We want the thickness of a film with (11-20) faces that brings the minimum direct gap of BN (wurtzite) to 4.28 eV. A deviation of up to 0.02 eV is accepted. The runs use PBE, in Quantum ESPRESSO 7.5. Only a fixed set of settings is allowed: 3.8, 6.4, 8.9 and 11.5 Å.

To begin, we take 3.8 Å. This yields 2.73 eV. Starting at an extreme setting gave a value that was too low. Only one direction is now open. The next run uses 8.9 Å and returns 4.27 eV. The target is met, so the search finishes.